# Which of the crystals that contain ruthenium reaches a target density of states near the Fermi level

Using revPBE in FLEUR, we calculate the density of states near the Fermi level of 9 crystals that contain ruthenium one after another until one reaches 0.60 states/eV per atom within 0.02 states/eV per atom. A relaxation with PBE provides the crystal structures used here.

We list the known mean atomic mass of all candidates below.

| candidate | structure | mean atomic mass (u) |
|---|---|---|
| TiRu | CsCl type | 74.5 |
| CoRuH3 | Cmcm | 32.6 |
| NiPdPtRu3 | Pmm2 | 110.6 |
| Sr2TiRuO6 | I4/m | 42.0 |
| CoRu7 | Pmmm | 95.8 |
| IrRu | R-3m | 146.6 |
| IrRu3 | Pmm2 | 123.9 |
| MnAlRu6 | P4/mmm | 86.0 |
| Nb3V3Ru2 | R3m | 79.2 |

The choice follows a trend from earlier results for crystals that contain ruthenium: those with a higher mean atomic mass mostly show a higher density of states near the Fermi level.

The search begins with IrRu3, which yields 0.86 states/eV per atom.

Since the result is too high, the next candidate has a lower mean atomic mass. For CoRu7 (95.8 u), we obtain 1.19 states/eV per atom.

The result for CoRu7 moves away from the target, against the rule of thumb, so mean atomic mass alone does not determine the outcome. We continue the search. To bring the value down, we select Sr2TiRuO6, whose mean atomic mass of 42.0 u is lower, and obtain 0.60 states/eV per atom.

This crystal is the one sought, and the search ends.